Finding a given formation energy among crystals of space group P-31m that contain tellurium

Which of 8 crystals of space group P-31m that contain tellurium has a formation energy of -0.163 eV/atom, within 0.004 eV/atom? The formation energy is calculated with rev-vdW-DF2 in Quantum ESPRESSO 7.5, one candidate at a time.

Already known for all candidates is the mean atomic mass, listed here:

\begin{tabular}{lr}
\hline
candidate & mean atomic mass (u) \\
\hline
ScSiTe3 & 91.2 \\
SiBiTe3 & 124.0 \\
AlPbTe3 & 123.4 \\
AlGeTe3 & 96.5 \\
GeBiTe3 & 132.9 \\
InGeTe3 & 114.0 \\
TlGeTe3 & 132.0 \\
InSiTe3 & 105.1 \\
\hline
\end{tabular}

Earlier work on crystals of space group P-31m that contain tellurium links mean atomic mass to formation energy. A higher mean atomic mass mostly comes with a higher formation energy. The choice of candidates follows this. First comes AlPbTe3. The calculated formation energy is -0.137 eV/atom. This is too high. The next candidate should have a lower mean atomic mass. InGeTe3, at 114.0 u, gives -0.162 eV/atom. This is within the tolerance. The search is complete.